We want the pressure at which HfTi3Si4 (Pmmm) has a volume per atom of 15.076 Å³, give or take 0.040 Å³. The runs below use PET-OMat-S in UPET. The settings available are 0, 2.5, 5 and 7.5 GPa. No other values can be run.

I started at 7.5 GPa, which gives 14.557 Å³. The value so far is too low. Since pressure lowers the volume per atom, the next setting to try is 2.5 GPa, and that gives 15.102 Å³. That meets the target within the tolerance, and the search ends here.